**Share of Al replaced by Ga as a means to set the volume per atom of AlN (zinc blende)**

For AlN (zinc blende), the volume per atom is to reach 10.696 Å³, within 0.060 Å³. The share of Al replaced by Ga needed for this is found with PBE calculations in VASP. The calculations cover only the settings 0, 25, 50, 75 and 100 %.

Starting at 75 %, the value is 11.478 Å³. This lies above the target. To find the direction, a second run is made at 50 %. The result is 11.196 Å³.

A straight line through the last two runs reaches the target at about 6 %. The nearest setting available is 0 %. It gives 10.656 Å³. With this, the target is reached. Three runs were needed in total.